Calculations with MACE-MPA-0 in MACE 0.3.16 are used to find the biaxial strain in the (001) plane that gives In4SbAsP2 (P-4m2) a strain normal to the plane of 2.082 %, with a tolerance of 0.200 %. Runs are available at -1.5, -0.75, +0.75 and +1.5 % and at no intermediate or further settings.

At -0.75 %, the first calculation gives 0.971 %. So far the result is too low. From physics, a crystal that is stretched in a plane usually gets thinner across it. Accordingly, -1.5 % was run next, and it gave 1.960 %. At -1.5 %, the result of 1.960 % meets the target of 2.082 %. In total two runs were needed.